# Searching crystals that contain zinc for a target band gap

Which of the 14 crystals that contain zinc has a band gap of 3.469 eV, within 0.100 eV? To answer this, candidates were calculated one after another with r2SCAN in GPAW 26.7.0. The candidates and their known mean atomic masses are listed in the table below.

| candidate | structure | mean atomic mass (u) |
|---|---|---|
| ZnCuAgSnTe4 | I-4 | 108 |
| Zn3SiGe2N6 | C2/m | 38 |
| ZnCdO2 | I4_1/amd | 52 |
| Sc2ZnIr | Heusler | 87 |
| ScZn2Al3O8 | Cm | 27 |
| ZnCdHgSe3 | Cm | 103 |
| Zn2CdTe3 | Cmc2_1 | 104 |
| Hf4ZnPt | C2/m | 162 |
| ZnSiO3 | R-3c | 28 |
| SrZnSi3 | I4mm | 47 |
| Zn3Cd3Te5Se | P3m1 | 104 |
| MgZnGe2O4 | Cm | 37 |
| MgZn2Te3 | P-3m1 | 90 |
| ZnCu | Fd-3m | 64 |

Earlier data for crystals that contain zinc suggest that the mean atomic mass and the band gap vary in opposite directions: where the mean atomic mass is higher, the band gap is mostly smaller. The choice of candidates followed this pattern.

1. For the first candidate, Sc2ZnIr, the calculation gave 0.000 eV.
2. With the result below the target, the search moved to ScZn2Al3O8, whose mean atomic mass is lower at 27 u, and obtained 3.486 eV.

The calculation for ScZn2Al3O8 gave 3.486 eV, which satisfies the target of 3.469 eV. In total, two runs were required.